Thickness of a film with (11-20) faces as a means to set the mean nearest-neighbour distance of MgB2 (P6/mmm)

The target is a mean nearest-neighbour distance of 1.9277 Å ± 0.0020 Å for MgB2 (P6/mmm). The required thickness of a film with (11-20) faces is found from LDA runs in VASP. The accessible settings are restricted to 6.1, 7.6, 9.1 and 10.6 Å.

The run at 6.1 Å returns 1.8795 Å.
An end setting was tried first, and its result fell below the target. Settings on one side are left, so 7.6 Å is run next, yielding 1.9044 Å.
Moving further in the same direction, to 9.1 Å, yields 1.9134 Å.
The step went the right way but not far enough, so 10.6 Å follows. It gives 1.9268 Å.
This is within tolerance, and the search ends.

The table below lists every run in chronological order.

| thickness (Å) | mean nearest-neighbour distance (Å) |
|---|---|
| 6.1 | 1.8795 |
| 7.6 | 1.9044 |
| 9.1 | 1.9134 |
| 10.6 | 1.9268 |